## Selection among crystals of space group C2 by Young's modulus

Which of 14 crystals of space group C2 has a Young's modulus of 45.7 GPa within 8.0 GPa? Candidates are calculated one at a time with PET-OMat-S in UPET. Known volumes per atom of the candidates, from earlier calculations, are as follows.

| candidate | volume per atom (Å³) |
|---|---|
| Al3GaRu2 | 14.143 |
| Al3Mo3Si2Ge | 14.661 |
| Hf2Nb4B3C2 | 13.425 |
| In2Cu2Se3S | 24.390 |
| ZrTi2NbSi6Ge2 | 15.451 |
| MgIn2Se2S2 | 27.961 |
| Al2Cu2Se3S | 21.218 |
| Fe5Ni3 | 11.363 |
| HfAg2WO6 | 16.879 |
| Al3GaFe2 | 12.962 |
| Li2AlInW4O16 | 11.386 |
| Ga2Cu2Se3S | 21.675 |
| V2MnAuO7 | 13.666 |
| Si2Ge3Sn6Pb | 30.814 |

Among crystals of space group C2, volume per atom and Young's modulus mostly move in opposite directions in earlier results: a larger volume per atom goes with a lower Young's modulus. The search uses this.

The search starts with Li2AlInW4O16, which gives 156.6 GPa. To bring the value down, a crystal with a larger volume per atom is taken: HfAg2WO6, at 16.879 Å³. Its result is 43.4 GPa. This crystal meets the target of 45.7 GPa within tolerance. The search ends after two runs.